For In2S3 (R-3m), what biaxial strain in the (0001) plane gives a maximum zone-centre phonon frequency without LO shift of 284.08 cm⁻¹ within 1.00 cm⁻¹? Calculations with PET-OMat-S+D3(BJ), done in UPET 0.3.1, will tell us. Only a fixed set of settings is available for the runs, namely -1.5, -0.75, 0, +0.75 and +1.5 %.

We begin at 0 % and obtain 292.02 cm⁻¹. This is too high, and a single run does not tell us which way to go. So we make a second run, at +0.75 %, which gives 284.66 cm⁻¹. This meets the target within the tolerance, and the search stops here. All together, two runs were made.